The task is to find, among 11 crystals of space group P1, one whose band gap is 3.471 eV to within 0.100 eV. Each candidate is calculated separately with PBE in VASP. Earlier calculations give the formation energy of each candidate, as listed in the table below.

```
candidate     formation energy (eV/atom)
Na3LiFe4Se8                      -0.5722
La12Mg2InPb                      -0.1577
Ta6NbSbN8O8                      -1.6829
Si2Ge3SnN8                       -0.2048
HfTiSi2N4O2                      -1.7562
Pd4BiAs2PBr4                     -0.2071
In5AsP3N                         -0.0977
ScAgTeS                          -0.8757
YAl6InO12                        -2.8234
Al3In5O12                        -2.0304
Ni4SbAsP2S4                      -0.3144
```

Among crystals of space group P1, a higher formation energy mostly goes with a smaller band gap, according to earlier results. We use this to choose the next candidate. The search starts with HfTiSi2N4O2, which gives 2.473 eV. The value falls short of the target, which points to a crystal with a lower formation energy. YAl6InO12 has -2.8234 eV/atom, and its calculation gives 3.428 eV. Its value matches the target of 3.471 eV within the tolerance, and the search stops after two runs.